Finding a crystal with a set effective hole mass among crystals of space group I-42m

Using TASK in GPAW, I calculate the effective hole mass of one candidate at a time, looking among 8 crystals of space group I-42m for a value of 0.185 mₑ within 0.030 mₑ. Before these calculations, all structures were relaxed with r2SCAN. Known minimum direct gaps from earlier calculations, one per candidate:

| candidate | minimum direct gap (eV) |
|---|---|
| Mg2InAgS4 | 3.2 |
| MgAg2SnSe4 | 1.1 |
| Ga2CdGeAs4 | 0.9 |
| Ga2CdSnAs4 | 0.7 |
| LiMg2InS4 | 4.4 |
| MgAg2SnS4 | 1.7 |
| NaGa2CuTe4 | 0.6 |
| Ga2CdSiAs4 | 1.3 |

Earlier results for crystals of space group I-42m show that those with a larger minimum direct gap mostly have a larger effective hole mass. I use this to guide the choice.

The search begins with LiMg2InS4, with an effective hole mass of 0.814 mₑ. Too high. I pick Ga2CdSiAs4, with a smaller minimum direct gap of 1.3 eV, and get 0.178 mₑ. The result is close enough to 0.185 mₑ. I take this crystal as the answer.